You wanted to know at which strain along [001] under uniaxial stress BiO2 (C2/c) has a density of 9.166 g/cm³, to within 0.010 g/cm³. I ran PET-MAD-S 1.6 in UPET 0.3.1 at several settings to find out. Runs are possible at 0, +1, +2 and +3 % and at no setting in between.

I started at 0 %, which gave 9.366 g/cm³. With the current value too high, and given that stretching a crystal usually lowers its density, the sensible next step was +1 %. It produced 9.304 g/cm³. A linear estimate from the last two runs gives about +3.2 %. Running at +3 %, the nearest setting available, gave 9.165 g/cm³. That was close enough, so the search ended after three runs.